## Searching crystals of space group I-42m for a target lattice parameter a

Using SIESTA 5.4.2 with vdW-DF-C09, we go through 11 crystals of space group I-42m, one at a time, to find a lattice parameter a of 5.653 Å within 0.080 Å.

Below, each candidate is listed with its mean atomic mass, which we already know.

| candidate | mean atomic mass (u) |
|---|---|
| KScNb2O6 | 36.59 |
| BaNa2SiSe4 | 65.91 |
| KLaNb2O6 | 45.98 |
| Cu3AsSe4 | 72.68 |
| Cu2HgSnSe4 | 95.28 |
| Cu2ZnSnSe4 | 78.38 |
| BaNa2SiTe4 | 90.22 |
| BaNa2SiS4 | 42.45 |
| ZnCu2GeS4 | 49.17 |
| Ag3AsSe4 | 89.30 |
| KYNb2O6 | 40.98 |

For crystals of space group I-42m, earlier results suggest a simple guide: a higher mean atomic mass usually comes with a larger lattice parameter a.

The search begins with Cu2HgSnSe4, which gives 5.880 Å. Too high. We move to Ag3AsSe4, whose mean atomic mass is lower at 89.30 u, and get 6.015 Å. The rule of thumb does not hold for Ag3AsSe4, whose result moved away from the target. Other factors besides the mean atomic mass matter, so we carry on. With the result above the target, the next choice is Cu2ZnSnSe4, which has a lower mean atomic mass of 78.38 u. Its result is 5.746 Å. A straight line through the last two results puts the target at a mean atomic mass of about 74.60 u. Of the crystals left, Cu3AsSe4 comes nearest, at 72.68 u, and gives 5.628 Å. That lies close enough to 5.653 Å, so this is the crystal the search was meant to find.